## Search among crystals of space group P-4m2 that contain phosphorus for a specified minimum direct gap

This memo reports a search among 9 crystals of space group P-4m2 that contain phosphorus for one with a minimum direct gap of 1.13 eV, to within 0.03 eV. Candidates are calculated one after another with PBEsol+D3(BJ) using GPAW 26.7.0.

For each candidate, the volume per atom is already known from earlier calculations:

| candidate | volume per atom (Å³) |
|---|---|
| AlInP2 | 22.2 |
| Ga2AsP | 21.2 |
| AlGa2InP4 | 21.2 |
| B2AsP | 12.3 |
| GaInP2 | 22.3 |
| In2AsP | 25.9 |
| Al2AsP | 21.2 |
| RbCaInP2 | 31.6 |
| Al2SbP | 23.8 |

Within crystals of space group P-4m2 that contain phosphorus, the volume per atom and the minimum direct gap have tended to move in opposite directions: those with a larger volume per atom mostly have a smaller minimum direct gap. This informs the choice.

First up is B2AsP, at 1.21 eV. The value is above target. A larger volume per atom should help, so Ga2AsP (volume per atom 21.2 Å³) was run next and gives 1.15 eV. The crystal meets the requirement, so no further candidates are checked. Total: two runs.